Problem: find a crystal among 9 films that contain magnesium with a band gap of 1.62 eV, within 0.10 eV. Method: calculate the band gap with PBEsol in VASP, candidate by candidate. Earlier calculations give the mean nearest-neighbour distance of each candidate, as listed in the table below.

| candidate | crystal structure | film | mean nearest-neighbour distance (Å) |
|---|---|---|---|
| Mg5Zn5Se6O4(11-20) | – | 10 Å, O at the surface | 2.16 |
| Mg2SiSnN4(100) | I-4 | 4.7 Å | 1.90 |
| MgZnO2(11-20) | P-6m2 | 3.5 Å | 1.93 |
| Mg3Ag(0001) | P6_3/mmc | 9.7 Å | 2.93 |
| MgWO4(001) | P2/c | 7.4 Å | 1.85 |
| MgTi2SnO6(0001) | – | 9 Å, Sn at the surface | 1.92 |
| MgO(001) | rock salt | 8.4 Å | 2.10 |
| MgAl2Cu(001) | Cmcm | 3.6 Å | 2.52 |
| MgBi(11-20) | WC type | 3.6 Å | 2.91 |

Earlier results for films that contain magnesium show that those with a larger mean nearest-neighbour distance mostly have a smaller band gap. This guides the choice. Our first choice is MgBi(11-20), and its band gap is 0.00 eV. To bring the value up, we pick a crystal whose mean nearest-neighbour distance is smaller: MgAl2Cu(001), at 2.52 Å. The result is 0.00 eV. Too low. A smaller mean nearest-neighbour distance should help, so the next candidate is MgZnO2(11-20), with a mean nearest-neighbour distance of 1.93 Å. It gives 1.56 eV. The search is therefore complete after three runs, and this crystal is the answer.